This search goes through 13 crystals of space group Cmcm that contain sulfur, calculating the mean nearest-neighbour distance of each in turn with LDA in SIESTA 5.4.2, until one reaches 2.743 Å within 0.040 Å.

For guidance, the known mean atomic mass of each candidate appears in the following table.

| candidate | mean atomic mass (u) |
|---|---|
| CuBiSCl2 | 75.1 |
| CaSO4 | 22.7 |
| MgS | 28.2 |
| BaSO4 | 38.9 |
| Ta2NiS5 | 72.6 |
| PbS | 119.6 |
| AgBiSCl2 | 84.0 |
| WS3 | 70.0 |
| Pb3SO6 | 75.0 |
| SnS | 75.4 |
| BaZnSO | 62.7 |
| LiBiSCl2 | 63.8 |
| CdSO4 | 34.7 |

Guiding the choice is a trend from earlier results for crystals of space group Cmcm that contain sulfur: those with a higher mean atomic mass mostly have a larger mean nearest-neighbour distance. For CaSO4, the first candidate, the mean nearest-neighbour distance is 1.625 Å. With the value too low, AgBiSCl2 is tried next for its higher mean atomic mass of 84.0 u. Result: 2.640 Å. Too low. Turning to a higher mean atomic mass, the next candidate is PbS (119.6 u), which gives 2.716 Å. That matches the target of 2.743 Å, so this is the crystal the search was looking for. Total: three runs.